## Matching a target mean nearest-neighbour distance within crystals of space group Imm2

Which of 8 crystals of space group Imm2 has a mean nearest-neighbour distance of 2.1014 Å, within 0.0200 Å? Mean nearest-neighbour distance is calculated one candidate at a time with PET-OMAD-S in UPET 0.3.1. Each candidate with its known mean atomic mass:

```
candidate    mean atomic mass (u)
La2AlPtPb2                    152
Al3Sb2As                       67
Ga5Sb3As2                      86
ZnCd4Te3Se2                   106
W2MoN3                         84
Si3Ge4Sn2C                     62
SrCaTa2O6                      59
LiInB2C2                       28
```

The choice is guided by earlier results for crystals of space group Imm2: where the mean atomic mass is higher, the mean nearest-neighbour distance is mostly larger. La2AlPtPb2 first: 2.8715 Å. To bring the result down, Al3Sb2As was tried, having a lower mean atomic mass of 67 u. It gives 2.5341 Å. The result is too high, so LiInB2C2 follows, its mean atomic mass lower at 28 u. Result 1.8433 Å. That is too low, so the next candidate has a higher mean atomic mass: SrCaTa2O6, with 59 u. It gives 2.1043 Å. It is within tolerance, so this is the crystal sought.